Target mean nearest-neighbour distance: a search across crystals of space group P2_12_12

Among 8 crystals of space group P2_12_12, I searched for one whose mean nearest-neighbour distance equals 2.044 Å to within 0.020 Å, using SevenNet-l3i5 calculations in SevenNet 0.13.0, one candidate at a time.

I used the already known mean atomic masses of the candidates, collected in the following table.

| candidate | mean atomic mass (u) |
|---|---|
| ZrHfO4 | 56 |
| ZrNbO4 | 41 |
| ZrSiO4 | 31 |
| GeSnO4 | 43 |
| ZrTiS4 | 45 |
| NbAlO4 | 31 |
| HfTiS4 | 59 |
| ZrTiO4 | 34 |

In earlier results for crystals of space group P2_12_12, the ones whose mean atomic mass is higher mostly have a mean nearest-neighbour distance that is larger. This trend, which I apply only within crystals of space group P2_12_12, guided the choice.

1. The first candidate is NbAlO4, whose mean nearest-neighbour distance comes out as 1.944 Å.
2. Because this is too low, I picked ZrNbO4 next, with a higher mean atomic mass (41 u). The calculation yields 2.038 Å.

That is within the tolerance of the target, and I stopped the search at this crystal.